The minimum direct gap of Si3Sn (P-3m1) was to be brought to 0.60 eV, within 0.05 eV, by choice of the thickness of a hydrogen-capped film with (10-10) faces. The runs used revTPSS in VASP 6.6.1. Before these calculations, the structures had been relaxed with PBE. No runs were possible between or beyond the listed settings, which were 3.5, 7, 10.5 and 14 Å.

At 10.5 Å, the first run gave 0.36 eV.

Too low so far. One run alone could not show the direction, and a second was made at 7 Å, with 0.62 eV.

The result fell within the tolerance, and no further runs were needed.